For AuO2F6 (P-1), the question was at which pressure its volume per atom would equal 11.89 Å³, to within 0.07 Å³. Runs with r2SCAN+D3(BJ) in VASP were made to answer it. Only the settings 0, 1.5, 3 and 4.5 GPa were available for the runs.

A first run was made at 4.5 GPa and gave 11.14 Å³. The value so far was too low. Since pressure lowers the volume per atom, the next run used 3 GPa, which gave 11.46 Å³. Drawing a straight line through the last two results placed the target near 1.0 GPa. The closest setting available was 1.5 GPa, and it gave 11.89 Å³. The search was therefore finished, having reached 11.89 Å³ within the tolerance.